Among 11 crystals of 5 elements, we look for one with a band gap within 0.10 eV of 0.77 eV. Calculations with RPBE in VASP are run for one candidate at a time. Before these calculations, the structures had been relaxed with PBEsol. Below, each candidate is listed with its mean atomic mass, which is known beforehand.

```
candidate       structure  mean atomic mass (u)
HfSiGe4Sn2O16          P1                    41
Mg2AlInP2O10         P2_1                    26
TiCoIrRuSi8          Pmm2                    52
RbYb2TlSe2S2          R3m                   107
HfSiGeSnO8           Imm2                    44
Cs4NaLiSb2Cl12     I4/mmm                    62
HfTi2Co3SiGe2          Pm                    69
BaSrHfTiO6          F-43m                    55
Sc2GaInSiO8            Cm                    33
SiGeSnCO8            Imm2                    30
Zn2CdHgTe2Se2          Pm                   107
```

Among crystals of 5 elements, a higher mean atomic mass mostly goes with a smaller band gap, according to earlier results. We use this to choose the next candidate.

1. For the first candidate, HfSiGeSnO8, the calculation gives 2.09 eV.
2. The result is above the target. We therefore turn to a crystal with a higher mean atomic mass, namely HfTi2Co3SiGe2 (69 u), and obtain 0.00 eV.
3. A straight line through the last two results puts the target at a mean atomic mass of about 60 u. Among the remaining candidates, Cs4NaLiSb2Cl12 comes nearest, with 62 u, and gives 1.13 eV.

To summarize the outcome: the wanted crystal should have a mean atomic mass between 62 u and 69 u, judging by the results and by the rule used throughout. None of the untried candidates lies there, so the search stops without a match. For reference, the closest value is 1.13 eV, found for Cs4NaLiSb2Cl12.